For PdTe2 (CdI2 type), the biaxial strain in the (0001) plane is varied until the mean nearest-neighbour distance is within 0.001 Å of 2.677 Å. All runs use PBEsol in VASP 6.6.1. Runs exist for -3, -2, -1 and 0 % only. Other settings are not covered.

The search starts at 0 %, which gives 2.697 Å. -1 % is chosen next. The value so far is too high, and stretching a crystal usually moves its atoms apart. The run with -1 % gives 2.689 Å.

The previous step was too small. Going further, to -2 %, gives 2.683 Å. The last two runs, joined by a straight line, give an estimate of -3.0 %. At -3 %, the nearest setting available, the result is 2.677 Å. This value meets the target within the tolerance, and the search is finished after four runs.

All runs, in chronological order:

\begin{tabular}{lr}
\hline
strain (\%) & mean nearest-neighbour distance (Å) \\
\hline
0 & 2.697 \\
-1 & 2.689 \\
-2 & 2.683 \\
-3 & 2.677 \\
\hline
\end{tabular}